### Search for the pressure that gives Ga4TeSe3 (P3m1) a target volume per atom

The question is at which pressure the volume per atom of Ga4TeSe3 (P3m1) reaches 23.930 Å³, within 0.100 Å³. Calculations with PET-OMat-S+D3(BJ) in UPET answer it. Calculations can be performed at 0, 1, 2, 3 and 4 GPa and at no other setting.

The first run is made at 0 GPa. It gives 25.844 Å³. The current value is too high. It is known that pressure lowers the volume per atom. The next setting is chosen on that basis. The run uses 1 GPa. It gives 25.041 Å³. By a straight line through the last two points, the target lies near 2.4 GPa. 2 GPa is the nearest setting available. It yields 24.409 Å³. The last two results define a straight line. It meets the target near 2.8 GPa. The next run is at 3 GPa, the nearest available setting, and gives 23.874 Å³. This lies within the tolerance. The search ends after four runs.